For SiS2 (single layer), which share of S replaced by Se brings the ionisation energy to 5.79 eV, give or take 0.02 eV? We find out by running PBEsol in PySCF 2.15.1. Before these calculations, the crystal structures were relaxed with a different method, PBE. Calculations can be done at 0, 12.5, 50, 75 and 100 % and at no other settings.

We start at 12.5 % and get 6.23 eV. Too high so far. A second run at 75 %, to learn the direction, gives 5.85 eV. Still short of the target, so we push on to 100 %, which gives 5.79 eV. This is within the tolerance, and no further runs are needed.